### Determination of the pressure that yields a prescribed minimum direct gap in MgS (rock salt)

The aim is a minimum direct gap of 6.64 eV for MgS (rock salt), with a tolerance of 0.07 eV. The required pressure is located by a series of G0W0@PBE calculations in ABINIT 10.8.3. The geometries used here had been obtained beforehand by relaxation with PBEsol. The settings considered here are restricted to 0, 5, 10 and 15 GPa.

An initial run is made at 10 GPa and results in 6.22 eV.
This value is too low, and a single run does not show in which direction to proceed, so a second run is made at 15 GPa. It gives 6.61 eV.
With this value, the target of 6.64 eV is met within the tolerance, so the search was ended after two runs.